Finding the pressure for a set minimum direct gap in KNaO (half-Heusler)

Runs with HSE06@PBE in GPAW 26.7.0 determine the pressure at which KNaO (half-Heusler) has a minimum direct gap of 4.3 eV, within 0.1 eV. The geometries rest on a prior relaxation with PBE, a different method from the one used for the values. Runs are possible at 0, 5, 10, 15 and 20 GPa only.

The initial setting is 0 GPa, and the result is 3.3 eV. The first result, from a setting at the end of the range, lies below the target. The remaining settings all lie on one side, and the search picks 10 GPa from them. This run returns 4.3 eV. This lies within the tolerance, so the search stops here.